We want to find the pressure at which Ta (diamond) has a volume per atom of 27.87 Å³, give or take 0.10 Å³. To do so, we run calculations with PBE in the unnamed plane-wave code. It helps to keep in mind that the calculations cover just -2, -1, 0, 0.3, 0.7, 1.5, 3, 5, 7.5 and 10 GPa, and nothing beyond these settings.

At 5 GPa, the starting point, the result is 26.66 Å³.
The value so far is too low. Since pressure lowers the volume per atom, the next setting to try is 1.5 GPa, on the side this points to. It gives 27.85 Å³.
This result is within the tolerance, which brings the search to an end.